Question: which of these 11 crystals that contain molybdenum reaches a formation energy of -0.89 eV/atom, within 0.03 eV/atom? We answer it with PBEsol in the unnamed plane-wave code, one candidate per run. The table below shows the mean nearest-neighbour distance for each candidate. These values come from earlier calculations.

| candidate | structure | mean nearest-neighbour distance (Å) |
|---|---|---|
| NbMoSi4 | P4/mmm | 2.626 |
| Ti2MoGe2 | P4/mbm | 2.524 |
| Pd5Mo | P-62m | 2.719 |
| Ta2WMoN4 | Cm | 1.959 |
| HfTiMo2O8 | P2/m | 1.995 |
| TaWMoAs3 | P-6m2 | 2.551 |
| Nb3Al2Mo3 | R32 | 2.585 |
| NbMoN2 | P-3m1 | 2.178 |
| TiMoGe | I4/mmm | 2.598 |
| TiMo8 | I4/mmm | 2.694 |
| Mo2SiC | P-6m2 | 2.280 |

This rule holds for crystals that contain molybdenum in earlier results: if the mean nearest-neighbour distance is larger, the formation energy is mostly higher too. It guides the search.

The first candidate is Mo2SiC. The calculation gives -0.17 eV/atom.

This is too high. So we pick a crystal with a smaller mean nearest-neighbour distance: HfTiMo2O8, with 1.995 Å. It gives -2.51 eV/atom.

A linear estimate from the last two results gives a mean nearest-neighbour distance of about 2.192 Å. Among the crystals left, NbMoN2 is nearest, at 2.178 Å. It gives -0.89 eV/atom.

The result for NbMoN2 is -0.89 eV/atom. This is within the tolerance, so the search ends after three runs.